To find a crystal with a formation energy of -2.417 eV/atom (within 0.080 eV/atom) among 12 crystals that contain titanium, I ran PBE calculations in VASP, one candidate after another.

Earlier calculations already give us the mean nearest-neighbour distance for every candidate, listed here:

| candidate | structure | mean nearest-neighbour distance (Å) |
|---|---|---|
| TiTa6SiC4 | P-6m2 | 2.308 |
| TiGa3N4 | Pm-3m | 2.152 |
| TiAl2Cu | R3m | 2.698 |
| Ti3Bi4O12 | C2/m | 2.000 |
| TiCrO4 | Cmmm | 1.929 |
| Ti3Nb2VN6 | Amm2 | 2.128 |
| HfTiC2 | Pmmn | 2.215 |
| Ti2SnPbO6 | P4/mmm | 2.139 |
| Ti3NbN4 | P4/mmm | 2.116 |
| ZrTiPb2O6 | R3m | 2.067 |
| Ti2WMoC4 | C2/m | 2.166 |
| TiPt3Si3Ge | Pm | 2.466 |

Earlier results for crystals that contain titanium show that those with a larger mean nearest-neighbour distance mostly have a higher formation energy, and I used that to guide the choice.

1. The search began with Ti3Bi4O12, giving -2.093 eV/atom.
2. That is too high, so the next candidate had a smaller mean nearest-neighbour distance: TiCrO4, at 1.929 Å. It gave -2.440 eV/atom.

So this is the crystal in question, and the search ended after two runs.